Biaxial strain in the (001) plane required for a given band gap in GaN (zinc blende)

Task: find the biaxial strain in the (001) plane at which GaN (zinc blende) has a band gap of 1.589 eV (tolerance 0.005 eV). Calculations are run with PBE in Quantum ESPRESSO 7.5. The available settings are limited to -0.75, 0, +0.75 and +1.5 %.

At 0 %, 1.576 eV is obtained.

Too low, but one run does not show which way to go. At -0.75 %, 1.599 eV is obtained. No setting meets the tolerance. The target of 1.589 eV lies between the results for -0.75 % and 0 %, which are neighbouring settings, but neither result is close enough. The closest is -0.75 %, with 1.599 eV. A straight line between the two results reaches the target at about -0.42 %.